For CsBiF4 (R-3m), the pressure is sought at which the lattice parameter a equals 4.15 Å to within 0.01 Å. The lattice parameter a is calculated with PBEsol using VASP 6.6.1. Calculations could be carried out only at the following settings: 0, 1.5, 3 and 6 GPa.

The series began at 0 GPa, with a result of 4.19 Å.

Given that pressure usually shortens the lattice parameters, a value that is too high indicates on which side the next setting should lie. Accordingly, 3 GPa was chosen and gave 4.12 Å.

According to a linear estimate based on the last two runs, the target lies at about 1.7 GPa. The nearest possible setting is 1.5 GPa, and it gave 4.15 Å.

This result falls within the accepted tolerance around the target of 4.15 Å. No further setting was tested.